Target volume per atom for ZrNb5N6 (Cmmm), varying the pressure

Goal: find the pressure at which the volume per atom of ZrNb5N6 (Cmmm) reaches 10.605 Å³, within 0.020 Å³. Calculations with PET-MAD-S 1.6 in UPET 0.3.1 answer this. We can run at 0, 3, 6, 9 and 12 GPa, nothing in between.

At 3 GPa the result is 10.969 Å³. Pressure lowers the volume per atom. With the current value too high, that points to 6 GPa, which gives 10.841 Å³. The last two runs give a linear estimate of about 11.5 GPa. Nearest available: 12 GPa, with 10.609 Å³. Done. At 12 GPa the result is 10.609 Å³, within range of 10.605 Å³, after three runs.